For TaNb2Ru2W (P4mm), the density depends on the biaxial strain in the (110) plane. This search finds the biaxial strain in the (110) plane that gives a density of 12.71 g/cm³, within 0.01 g/cm³. The calculations are done with r2SCAN in VASP. Calculations are restricted to the settings -0.75, 0, +0.75 and +1.5 %.

At 0 %, the first run gives 12.89 g/cm³. The current value is too high. It is known that stretching a crystal usually lowers its density. The search therefore moves to +1.5 %, which gives 12.71 g/cm³. This value lies within the tolerance. The search is complete after two runs.